## Screening crystals that contain gallium for a chosen longitudinal speed of sound

Our goal is to find, among 12 crystals that contain gallium, a crystal with a longitudinal speed of sound of 6.565 km/s, to within 0.090 km/s. The longitudinal speed of sound is calculated with SevenNet-l3i5 in SevenNet, one candidate at a time. Earlier calculations give us the mean nearest-neighbour distance of every candidate, as listed here:

```
candidate           mean nearest-neighbour distance (Å)
GaIn3O6 (R-3)                                     2.084
Zn3GaNi3Sb (Amm2)                                 2.549
AlGaCu2O4 (Imm2)                                  1.895
Ba5SrGaBiO2 (Pmm2)                                2.940
Ga5SbAs3P (R3m)                                   2.468
AlGaIn2S5O (Cm)                                   2.296
Ba2TaGaO6 (Fm-3m)                                 2.195
GaAlAs2 (P-4m2)                                   2.488
GaInO3 (P6_3/mmc)                                 2.016
MnGaInO4 (R3m)                                    2.038
Nb3Ga2W3 (R32)                                    2.616
AlGaInN3 (I4mm)                                   2.028
```

Among crystals that contain gallium, earlier results show that a larger mean nearest-neighbour distance mostly comes with a lower longitudinal speed of sound. This guides which candidate we try next. Starting with GaAlAs2, the longitudinal speed of sound is 4.870 km/s. This is below the target. The next crystal is GaInO3, whose mean nearest-neighbour distance of 2.016 Å is smaller. It gives 6.352 km/s. If we draw a straight line through the last two points, the target sits near a mean nearest-neighbour distance of 1.948 Å. The nearest remaining candidate is AlGaCu2O4, at 1.895 Å, which gives 6.605 km/s. This result is close enough to 6.565 km/s, which makes it the crystal we were after.